The pressure at which Fe2Co2N (P4/mmm) has a change in volume per atom of -1.23 % (tolerance 0.20 %) is determined from a series of PBE calculations with Quantum ESPRESSO 7.5. Calculations are available only at 2.5, 5, 7.5 and 10 GPa.

Run 1: 10 GPa, result -4.34 %. Run 1 was placed at a boundary setting and returned a value below the target. All remaining candidates lie on one side of it. The next run, at 7.5 GPa, returned -3.34 %. A straight line through the last two results puts the target near 2.2 GPa. At 2.5 GPa, the nearest setting available, the value is -1.18 %. This satisfies the tolerance for the target value -1.23 %, and the search ends after three runs.